# Searching crystals that contain antimony for a wanted minimum direct gap

Among 12 crystals that contain antimony, the one with a minimum direct gap of 0.50 eV is to be found, to within 0.04 eV. The candidates are calculated one at a time in Elk 10.4.9 with PBEsol. Before these calculations, the crystal structures had been relaxed with PBE. The table below gives the known mean atomic mass of all candidates.

```
candidate	structure	mean atomic mass (u)
Al2SbP	R3m	51.7
AlSb	wurtzite	74.4
NaMgSb	P4/nmm	56.4
SbF3	ReO3 type	44.7
InBSbP	R3m	69.6
KMgSb	P4/nmm	61.7
Al3SbAs2	P3m1	58.8
Al4SbAs3	P-43m	56.8
La2SbClF2	P4mm	78.8
GaAlSb2	P-4m2	85.1
AlGaSbP	Pmm2	62.4
Al2GaSb3	P3m1	81.5
```

For crystals that contain antimony, the mean atomic mass and the minimum direct gap have mostly moved in opposite directions in earlier results: a higher mean atomic mass went with a smaller minimum direct gap. The next candidate is chosen on this basis.

The first candidate is Al4SbAs3, for which a minimum direct gap of 0.66 eV is obtained. The result lies above the target. For this reason KMgSb is taken next, as its mean atomic mass is higher (61.7 u). A value of 1.19 eV is obtained. For KMgSb, the result moved away from the target rather than towards it. It can be seen that mean atomic mass is not the only thing that matters. The search is therefore carried on. A higher mean atomic mass should bring the value down, so Al2GaSb3 is chosen, with 81.5 u. Its result is 0.32 eV. If a straight line is drawn through the last two results, the target is expected at a mean atomic mass of about 77.4 u. The closest candidate left is La2SbClF2 (78.8 u), for which 0.18 eV is obtained. With La2SbClF2, the search has moved away from the target, contrary to the rule of thumb. Mean atomic mass is thus only a rough guide, and further candidates are tried. A lower mean atomic mass should bring the value up, so InBSbP is chosen, with 69.6 u. Its result is 0.51 eV. With this crystal the target is reached, so no further candidates need to be calculated.